**Which of the crystals that contain phosphorus has the wanted longitudinal speed of sound**

Question: which of 12 crystals that contain phosphorus has a longitudinal speed of sound of 2.7 km/s, within 0.2 km/s? The longitudinal speed of sound is calculated with PBEsol in CP2K, one candidate at a time. Earlier calculations give the mean nearest-neighbour distance of each candidate:

| candidate | structure | mean nearest-neighbour distance (Å) |
|---|---|---|
| LiZnPTe4 | I-4 | 2.56 |
| AlIn2AsP2 | P3m1 | 2.49 |
| GaP | Pa-3 | 2.33 |
| LiZnP | half-Heusler | 2.46 |
| Hf2Nb2PC2N | I4/mmm | 2.25 |
| GaB2PN2 | I-4m2 | 1.78 |
| Al4As3P | P-43m | 2.43 |
| LiZnPSe4 | I-4 | 2.32 |
| Al2AsP | R3m | 2.41 |
| TiP | rock salt | 2.47 |
| AlIn2As2P | Imm2 | 2.49 |
| InPO4 | I4_1/amd | 1.67 |

For crystals that contain phosphorus, a larger mean nearest-neighbour distance has mostly gone with a lower longitudinal speed of sound in earlier results, and the choice follows this.

1. First candidate: LiZnP, with 6.2 km/s.
2. To lower the result, the next crystal has a larger mean nearest-neighbour distance: LiZnPTe4, 2.56 Å, giving 2.8 km/s.

This is the crystal sought, and the search stops here after two runs.